Finding the biaxial strain in the (001) plane that gives Mg3BN3 (P4/mmm) a chosen volume per atom

Our task is to find the biaxial strain in the (001) plane at which Mg3BN3 (P4/mmm) has a volume per atom of 10.532 Å³, within 0.030 Å³. Calculations with PBEsol, run in SIESTA, will answer it. We can carry out runs at -2, -1, 0, +1 and +2 % and at no other settings.

The search opens with a run at 0 %, which gives 10.872 Å³.

So far the value is too high. Physics gives a clear hint here: stretching a crystal usually gives it more volume. Following that hint, we move to -2 % and obtain 10.525 Å³. The run at -2 %, with 10.525 Å³, meets the target, and we stop after two runs.